We looked among 15 films with (110) faces for one whose ionisation energy came to 9.58 eV, within 0.20 eV, calculating one candidate after another with HSE06@PBE in GPAW. The atomic positions and cells came from an earlier relaxation with r2SCAN. The band gap of the candidates had been calculated before, and the values appear in the table below.

| candidate | crystal structure | film | band gap (eV) |
|---|---|---|---|
| LiCl(110) | rock salt | 14.3 Å | 6.40 |
| Cs2PtBr6(110) | Fm-3m | 3.8 Å | 2.93 |
| AlSb(110) | – | 9 Å, Sb at the surface | 1.38 |
| SiO2(110) | rutile | 14.8 Å | 6.00 |
| TaRhO4(110) | I4_1md | 7.1 Å | 2.09 |
| SrCl2(110) | fluorite | 17.1 Å | 5.85 |
| ZrO2(110) | I4_1/amd | 4.2 Å | 4.70 |
| K2SiF6(110) | Fm-3m | 11.4 Å | 8.99 |
| Ba2MgSO6(110) | Fm-3m | 5.5 Å | 3.15 |
| SnO2(110) | rutile | 10.1 Å | 2.24 |
| ZnS(110) | zinc blende | 3.8 Å | 4.00 |
| GeSnSe2(110) | Cmc2_1 | 12.5 Å | 1.55 |
| Ga2InP3(110) | Cmc2_1 | 11.6 Å | 2.24 |
| CdSnP2(110) | I-42d | 6.3 Å | 1.14 |
| BAs(110) | zinc blende | 22.0 Å | 1.04 |

Previous calculations on films with (110) faces had shown a tendency for the ionisation energy to be higher when the band gap was larger. That tendency guided which candidate came next. Ba2MgSO6(110) was calculated first. Its ionisation energy came to 5.92 eV. That was too low, so the next candidate had a larger band gap: K2SiF6(110), with 8.99 eV. It gave 10.11 eV. The value was too high, pointing to a smaller band gap. The next candidate, LiCl(110) with 6.40 eV, gave 7.71 eV. The search ended without a match. Judging by the results so far and the rule that had guided the search, the crystal we wanted should have had a band gap between 6.40 eV and 8.99 eV, yet none of the untried candidates fell in that range. The closest result, after three runs, was that of K2SiF6(110), at 10.11 eV.